## Search over biaxial strain in the (10-10) plane for a wanted mean nearest-neighbour distance of NbP (WC type)

Runs with r2SCAN in VASP were made to find the biaxial strain in the (10-10) plane at which NbP (WC type) had a mean nearest-neighbour distance of 2.532 Å, within 0.001 Å. Calculations could be carried out only at -2.25, -1.5, -0.75 and 0 %.

The search began at 0 %, which gave 2.542 Å.

At this point the result was too high. It is known that stretching a crystal usually moves its atoms apart. The search therefore moved to −0.75 %, which gave 2.532 Å. This met the tolerance, and no further runs were needed. In total, two runs were made.